Among 12 crystals of three elements, the aim is to find one with a volume per atom of 21.8 Å³, within 0.4 Å³, by calculating the volume per atom with PW91 in SIESTA 5.4.2 for one candidate after another. For every candidate the mean atomic mass is already known, as listed below.

```
candidate,structure,mean atomic mass (u)
Al3CuAg,P3m1,50
InAlN2,P3m1,42
AlBN2,Cm,16
Al2AsP,P-4m2,40
Sr2Cd5Pd5,P-6m2,106
TaPF,Cmmm,77
MgSiAs2,I-42d,51
CuPd2Sb,P-6m2,100
Ti3TaSi4,Fmmm,55
Zr4ZnPt,C2/m,104
CoNiSi4,R-3m,38
CrCuS2,R3m,45
```

The choice is guided by earlier results for crystals of three elements: in these, a higher mean atomic mass mostly comes with a larger volume per atom. Calculated first, CuPd2Sb gives 18.9 Å³. With the result below the target, Sr2Cd5Pd5 is chosen for its higher mean atomic mass of 106 u. It gives 21.6 Å³. The crystal thus meets the target within the tolerance, and the search ended.